Our goal: tune the strain along [100] under uniaxial stress until the volume per atom of Nb2AsP (Cm) comes to 16.499 Å³, to within 0.020 Å³. Each run is an r2SCAN calculation done in VASP. The settings we can run are -4.5, -3, -1.5 and 0 %, and those are the only ones available to us.

Starting at 0 %, we get 16.737 Å³.

The result is too high. It helps to recall that stretching a crystal usually gives it more volume. Following that, we try −3 %, which gives 16.490 Å³. That falls within the tolerance, so we are done.